Question: at which biaxial strain in the (001) plane does CoNi4Si10 (I4/mmm) reach a volume per atom of 13.104 Å³, to within 0.020 Å³? The answer comes from PBE calculations run in VASP. We only have calculations at -2, -1, 0, +1 and +2 %, so those are the settings to choose from.

Starting at +2 %, we get 13.419 Å³. The value so far is too high. Since stretching a crystal usually gives it more volume, the next setting to try is +1 %, which gives 13.334 Å³. Going by a straight line through the last two runs, the target should be at about −1.7 %. Running at the nearest setting, −2 %, gives 13.107 Å³. It is within the tolerance, so the search is done after three runs.